Which of the crystals of three elements has the wanted effective electron mass

Sought is a crystal among 15 crystals of three elements whose effective electron mass lies within 0.03 mₑ of 0.21 mₑ. Calculations use SCAN in GPAW 26.7.0, one candidate after another.

Known minimum direct gaps of the candidates, from earlier calculations, are listed below.

```json
[
  {"candidate": "NaAlO2", "structure": "P6_3/mmc", "minimum direct gap (eV)": 2.23},
  {"candidate": "LiZnP", "structure": "half-Heusler", "minimum direct gap (eV)": 2.12},
  {"candidate": "GeC3O8", "structure": "C2", "minimum direct gap (eV)": 4.93},
  {"candidate": "Mg3TeSe2", "structure": "I-4m2", "minimum direct gap (eV)": 2.73},
  {"candidate": "GeSiC2", "structure": "R3m", "minimum direct gap (eV)": 2.37},
  {"candidate": "K3TeF", "structure": "Pm-3m", "minimum direct gap (eV)": 3.14},
  {"candidate": "Na3YF6", "structure": "Fm-3m", "minimum direct gap (eV)": 6.05},
  {"candidate": "CsTlI2", "structure": "P-3m1", "minimum direct gap (eV)": 3.32},
  {"candidate": "NaCoO2", "structure": "R-3m", "minimum direct gap (eV)": 2.37},
  {"candidate": "AlCuO2", "structure": "P6_3/mmc", "minimum direct gap (eV)": 2.79},
  {"candidate": "ZnBeS2", "structure": "P-4m2", "minimum direct gap (eV)": 3.62},
  {"candidate": "KNbO3", "structure": "R3m", "minimum direct gap (eV)": 4.01},
  {"candidate": "NaTaN2", "structure": "R-3m", "minimum direct gap (eV)": 2.16},
  {"candidate": "SiSn3O8", "structure": "R-3", "minimum direct gap (eV)": 2.20},
  {"candidate": "Zn2TeSe", "structure": "P3m1", "minimum direct gap (eV)": 0.95}
]
```

Among crystals of three elements, a larger minimum direct gap has mostly gone with a larger effective electron mass in earlier results, so the search uses this as a guide. The search begins with GeC3O8, which gives 0.88 mₑ. Since the value is too high, the search moves to a smaller minimum direct gap. The choice is SiSn3O8 (2.20 eV), which gives 0.21 mₑ. Here the crystal meets the target of 0.21 mₑ, and no further candidates need checking.